Finding a target band gap among crystals that contain nitrogen

I looked for a crystal with a band gap of 2.451 eV, within 0.060 eV, among 10 crystals that contain nitrogen, working through them one at a time with BLYP in Quantum ESPRESSO 7.5. I should add that the structures used here had already been relaxed with r2SCAN.

The table below lists the mean atomic mass of each candidate, which was already known.

| candidate | structure | mean atomic mass (u) |
|---|---|---|
| La2In2N3F3 | Pm | 60.6 |
| TaN | I4_1md | 97.5 |
| Y2ScGaN4 | R-3m | 43.6 |
| Hf4NbN5 | I4/mmm | 87.7 |
| AlGa2N3 | P3m1 | 34.7 |
| Hf5TiC2N4 | C2/m | 85.0 |
| TaNb4N5 | C2/m | 62.3 |
| In4Sb2PN | R3m | 93.5 |
| Ti2NbN3 | Immm | 38.4 |
| InAlN2 | R3m | 42.5 |

Among crystals that contain nitrogen, a higher mean atomic mass has mostly gone with a smaller band gap in earlier results, which helped decide which candidate to try.

I started with Hf4NbN5, whose band gap came out at 0.000 eV. Since the result was below the target, I moved to AlGa2N3, with a lower mean atomic mass of 34.7 u, and got 2.455 eV. This is therefore the crystal the search was meant to find, reached after two runs.